# Finding the shear strain between [0001] and [11-20] at which NbMo2CN2 (P3m1) reaches a set mean nearest-neighbour distance

The aim is to find the shear strain between [0001] and [11-20] at which NbMo2CN2 (P3m1) has a mean nearest-neighbour distance of 2.139 Å, to within 0.002 Å. The runs use MACE-MPA-0 in MACE. We can only run the calculations at 0, +1.5, +3 and +4.5 %.

First setting: 0 %. Result: 2.178 Å.

The value from the first run, made at the extreme setting, is too high. With only one direction left, we take +1.5 % next. The result is 2.165 Å.

Following a straight line through the two latest results, the target should lie near +4.5 %. The run at +4.5 %, the nearest setting, gives 2.140 Å.

This meets the target of 2.139 Å within the tolerance. The search is complete.